Among 12 crystals that contain silicon, we calculate the Debye temperature of one candidate at a time with MACE-MPA-0 in MACE 0.3.16, looking for one within 10.0 K of 201.8 K. To guide the search, the mean atomic mass of each candidate is listed below:

```
candidate              mean atomic mass (u)
PdMoSi (half-Heusler)                    77
Cr2WMoSi8 (P-1)                          51
Si3GeC2 (Imm2)                           30
TiWMoSi3 (Amm2)                          69
ZrMoSi4 (P2)                             50
Hf2SiGeO8 (P2/c)                         49
Pd5Pt3Si4 (P3m1)                        102
CoNi4Si10 (R-3m)                         38
Zr6HfTaSi8 (Pm)                          71
Pt5RuSiGe2 (Pm)                         139
BaZrSi2 (Amm2)                           71
Ru4Si3Ge (R3)                            70
```

Earlier results for crystals that contain silicon offer a useful guide: those with a higher mean atomic mass mostly have a lower Debye temperature. First up is PdMoSi, and its Debye temperature is 322.5 K. That is too high, so the next pick has a higher mean atomic mass: Pd5Pt3Si4, at 102 u. It gives 293.5 K. The result is above the target, so we turn to a crystal with a higher mean atomic mass, namely Pt5RuSiGe2 (139 u), which gives 208.3 K. This is the crystal we were looking for.